At what pressure would the density of K2S (antifluorite) reach 2.01 g/cm³, within 0.02 g/cm³? Calculations with PBEsol in VASP were used to find out. Only a fixed set of settings was available for the simulations: 0, 2, 4, 6 and 8 GPa.

At 0 GPa, the starting point, the result was 1.85 g/cm³.

With the current value too low, the search drew on a basic fact: pressure raises the density. Following it, the next run was made at 4 GPa and gave 2.14 g/cm³.

A linear estimate from the last two runs put the target near 2.2 GPa, so the run was made at 2 GPa, the closest setting available. It gave 2.01 g/cm³.

The value was within the tolerance of the target, which ended the search after three runs.

The following table gathers the runs described so far, from first to last.

```
pressure (GPa)  density (g/cm³)
0                          1.85
4                          2.14
2                          2.01
```